We need the share of Hf replaced by Nb that brings the lattice parameter c of HfC (rock salt) to 4.54 Å, within 0.01 Å. Runs are made with PBEsol in Quantum ESPRESSO. Results can be obtained only for 0, 33.3, 66.7 and 100 %.

Start at 66.7 %. Result: 4.50 Å. The value is below target. To find the direction, we run at 0 %. Result: 4.61 Å. By a straight line through the last two results, the target lies at about 42 %. Closest setting: 33.3 %. It gives 4.55 Å. This falls within the tolerance, and the search is done.